Maximum zone-centre phonon frequency without LO shift across crystals that contain barium: a screening study

This search covers 12 crystals that contain barium, and the aim is a maximum zone-centre phonon frequency without LO shift of 319 cm⁻¹ within 20 cm⁻¹. Candidates are calculated one by one with PBEsol in SIESTA. Each candidate's bulk modulus, known from earlier calculations, appears in the following table.

```
candidate                  bulk modulus (GPa)
Ba2TaRuO6 (Fm-3m)                       188.6
BaSrZr2O6 (Fm-3m)                       162.2
BaSrF4 (R-3m)                            70.0
Ba2YBiO6 (Fm-3m)                        122.9
Ba2TaAlO6 (Fm-3m)                       176.8
BaZrO3 (cubic perovskite)               159.7
BaPb2As2 (P-3m1)                         36.8
BaPbP (P-6m2)                            40.5
BaSrTa2O6 (Fm-3m)                       199.8
BaNa2IN (P4/mmm)                         31.1
BaNa2NCl (P4/mmm)                        32.1
BaWO3 (cubic perovskite)                208.1
```

Guiding the choice is a trend seen in earlier results for crystals that contain barium, where a higher bulk modulus mostly goes with a higher maximum zone-centre phonon frequency without LO shift.

1. For BaZrO3, the first candidate, the maximum zone-centre phonon frequency without LO shift comes out as 511 cm⁻¹.
2. Too high. Next comes Ba2YBiO6, whose bulk modulus is lower, at 122.9 GPa, and its result is 711 cm⁻¹.
3. Against the rule of thumb, Ba2YBiO6 takes the result further from the target. The bulk modulus alone does not decide, and the search goes on. With the result too high, BaNa2IN is chosen for its lower bulk modulus of 31.1 GPa. It yields 287 cm⁻¹.
4. A straight line through the last two results puts the target at a bulk modulus of about 38.0 GPa. Of those left, BaPb2As2 comes nearest (36.8 GPa), and it gives 134 cm⁻¹.
5. This does not follow the rule of thumb: BaPb2As2 lies further from the target than before, so more than the bulk modulus is involved. The search continues. Since the result is below the target, the next candidate has a higher bulk modulus. The choice is BaSrF4 (70.0 GPa), which gives 311 cm⁻¹.

Here the search stops, since this crystal meets the target within the tolerance.